The question is at which strain along [110] under uniaxial stress the uniaxial stress of Na2Te (antifluorite) comes to -0.21 GPa, within 0.04 GPa. The runs use PET-OMat-S in UPET. Calculations can be done at -1.6, -0.8, +0.8 and +1.6 % and at no other setting.

At +1.6 %, the first run gives 0.41 GPa. Result so far: too high. From physics, more stretching needs more tensile stress. The search therefore continues with +0.8 %, which gives 0.21 GPa.

A linear estimate from the last two runs gives about -0.88 %. The run is made at -0.8 %, the nearest setting. Result: -0.19 GPa. This matches -0.21 GPa within the tolerance. The search stops after three runs.